Search for a given effective electron mass among crystals that contain sulfur

The question addressed here is which of 13 crystals that contain sulfur has an effective electron mass of 0.275 mₑ, within 0.020 mₑ. The effective electron mass is calculated for one candidate at a time with LDA in Elk. The crystal structures used in these calculations had previously been relaxed with PBEsol.

The table below lists the band gap of every candidate, taken from earlier calculations.

| candidate | structure | band gap (eV) |
|---|---|---|
| ZnBeS2 | P-4m2 | 2.9 |
| ZnCd5Se4S2 | P3m1 | 0.4 |
| SrHfS3 | cubic perovskite | 0.4 |
| CaS | rock salt | 2.1 |
| TaAu3S4 | P-43m | 0.3 |
| LiSbS2 | R-3m | 0.9 |
| Mg2SeS | P4/mmm | 2.0 |
| Ca3SeS2 | P-6m2 | 1.7 |
| Ba3SeS2 | P-6m2 | 1.9 |
| BaSr3S4 | Pm-3m | 2.1 |
| CdS | zinc blende | 0.9 |
| CdS | wurtzite | 0.9 |
| Cd3PbSeS3 | P3m1 | 0.9 |

In crystals that contain sulfur, a larger band gap has usually been associated with a larger effective electron mass. This observation, limited to crystals that contain sulfur, guides the order in which candidates are examined.

The search begins with Ca3SeS2, for which the calculation gives 0.572 mₑ.

This result is too high, so a crystal with a smaller band gap is taken next: TaAu3S4, whose band gap is 0.3 eV. It gives 0.201 mₑ.

Because this value is below the target, the next calculation concerns LiSbS2, whose band gap is larger, at 0.9 eV. It returns 0.262 mₑ.

The value lies within the tolerance of the target, and the crystal sought has been identified after three runs.